Selecting among crystals that contain tellurium by density

Which of 11 crystals that contain tellurium reaches a density of 7.362 g/cm³, to within 0.100 g/cm³? Candidates are calculated in turn with optB88-vdW in CP2K 2026.2. The table gives the known mean atomic mass of every candidate.

| candidate | structure | mean atomic mass (u) |
|---|---|---|
| Ge4PbTe2Se3 | R3m | 99.0 |
| Zn4TeS3 | P-43m | 60.7 |
| Na2Cd3Te4 | P-43m | 99.3 |
| HgTe | P3_221 | 164.1 |
| CaLuScTe2Se2 | P2/m | 96.2 |
| GeSb2Te2Se2 | R3m | 104.2 |
| Cd2TeSe | P-4m2 | 107.8 |
| Zr2TeSeS2 | P3m1 | 75.5 |
| Ge2TeSe | R-3m | 88.0 |
| Mo2TeSe | P3m1 | 99.6 |
| Pb5Te2SeS2 | I4mm | 143.4 |

Among crystals that contain tellurium, a higher mean atomic mass mostly goes with a higher density, according to earlier results. The search uses this trend to pick the next candidate.

Calculation starts with Cd2TeSe, whose density comes out at 5.412 g/cm³.

The next candidate, Pb5Te2SeS2, has a higher mean atomic mass of 143.4 u, chosen because the last result was too low. Its result is 7.339 g/cm³.

With this result the crystal sought is found, and no further candidates are examined.